The aim is to find the thickness of a film with (100) faces at which the band gap of K2S3 (Cmc2_1) reaches 1.32 eV within 0.03 eV. Each run uses PBEsol in VASP. Only the settings 3.6, 7.1, 10.7 and 14.3 Å are available for calculation.

Starting at 10.7 Å, the result is 1.42 eV. The value is too high. The direction is not yet known, so a further run is made at 7.1 Å. It yields 1.69 eV. The result moved away from the target. A run on the other side, at 14.3 Å, gives 1.34 eV. The deviation from 1.32 eV is within the tolerance. In total, the search took three runs.

All runs described above are collected in the following table in chronological order.

| thickness (Å) | band gap (eV) |
|---|---|
| 10.7 | 1.42 |
| 7.1 | 1.69 |
| 14.3 | 1.34 |